### Worked exercise: screening crystals that contain tantalum for a given density

Using PBE in VASP, we calculated the density of one candidate at a time, looking among 13 crystals that contain tantalum for a value of 12.40 g/cm³ within 0.40 g/cm³.

Before any runs were made, the mean atomic mass of every candidate was available, and the table listed it.

| candidate | mean atomic mass (u) |
|---|---|
| TaMn (Pmmn) | 117.9 |
| TaNb2P3 (P-6m2) | 76.6 |
| TaNb2W2 (I4/mmm) | 146.9 |
| Ta2Nb2VC5 (Imm2) | 65.9 |
| Ta3Ru5W2 (P2/m) | 141.6 |
| TaWC2 (R-3m) | 97.2 |
| Ta3Nb4Ru7 (P4mm) | 115.9 |
| YTaGe2O6 (Fm-3m) | 51.1 |
| Ca2ScTaO6 (Amm2) | 40.2 |
| MgHfTa2O8 (C2) | 57.7 |
| TaVO4 (I4_1md) | 49.3 |
| Li2TaVO6 (P4/m) | 34.2 |
| MgTaO3 (cubic perovskite) | 50.7 |

For crystals that contain tantalum, earlier results indicated that a higher mean atomic mass mostly went with a higher density. We used this to choose among the candidates.

The search started with Ta3Nb4Ru7. Its density was 11.98 g/cm³.

The last value fell short of the target, so TaMn, with its higher mean atomic mass of 117.9 u, was calculated next, giving 12.44 g/cm³.

This crystal met the target within the tolerance, and the search ended after two runs.